The search covers 11 films with (10-10) faces, with a target surface energy of 1.841 J/m² and a tolerance of 0.080 J/m². The surface energy of one candidate at a time is calculated with PBE in GPAW 26.7.0.

Earlier calculations give the following values of mean nearest-neighbour distance for the candidates.

| candidate | crystal structure | film | mean nearest-neighbour distance (Å) |
|---|---|---|---|
| AlN(10-10) | P6_3/mmc | 14.3 Å | 1.91 |
| GaAs(10-10) | wurtzite | 10.5 Å | 2.46 |
| TaN(10-10) | NiAs type | 7.6 Å | 2.18 |
| Cu3AuSn4(10-10) | P-3m1 | 3.7 Å | 2.61 |
| CoRh(10-10) | R-3m | 5.3 Å | 2.50 |
| Fe2Ni(10-10) | P-3m1 | 3.5 Å | 2.32 |
| GaSe(10-10) | NiAs type | 9.8 Å | 2.69 |
| VGaC2(10-10) | P6_3mc | 14.3 Å | 1.91 |
| KAu2(10-10) | P6_3/mmc | 15.0 Å | 3.04 |
| Sn2PbS3(10-10) | P-3m1 | 7.2 Å | 2.67 |
| ScInS3(10-10) | P6_3/mmc | 14.4 Å | 2.53 |

Earlier results for films with (10-10) faces show that a larger mean nearest-neighbour distance mostly comes with a lower surface energy. This trend guides the choice of candidates.

1. The search starts with ScInS3(10-10), which gives 0.431 J/m².
2. Since the value falls short of the target, a crystal with a smaller mean nearest-neighbour distance is chosen next. This is AlN(10-10), at 1.91 Å, which gives 1.839 J/m².

This matches the target within the tolerance, so this crystal is the one sought.